# Share of As replaced by P and the effective hole mass of Al3Ga2InAs6 (Cm)

At which share of As replaced by P does the effective hole mass of Al3Ga2InAs6 (Cm) reach 0.20 mₑ, within 0.01 mₑ? Calculations with PBEsol in the unnamed plane-wave code answer this. The available settings are 16.7, 66.7, 83.3 and 100 %. No others can be used.

The first run, at 66.7 %, gives 0.27 mₑ. This lies above the target. To learn which way to go, a second run follows at 16.7 %. It yields 0.20 mₑ. This meets the target of 0.20 mₑ within the tolerance. The search ends after two runs.